## HfTi3Si4 (Pm): strain normal to the plane controlled by biaxial strain in the (001) plane

Which biaxial strain in the (001) plane gives HfTi3Si4 (Pm) a strain normal to the plane of 0.9 %, to within 0.1 %? PBEsol runs in VASP settle this. Only the settings -1, -0.5, +0.5 and +1 % are available for runs.

At +0.5 % the first run gives −0.4 %. −0.5 % is chosen next, because the value is too low and a crystal that is stretched in a plane usually gets thinner across it. It gives 0.4 %. A linear estimate from the last two runs gives about −1.12 %. The next run uses the nearest setting, −1 %, and gives 0.9 %. The target 0.9 % is met within the tolerance, and the search ends.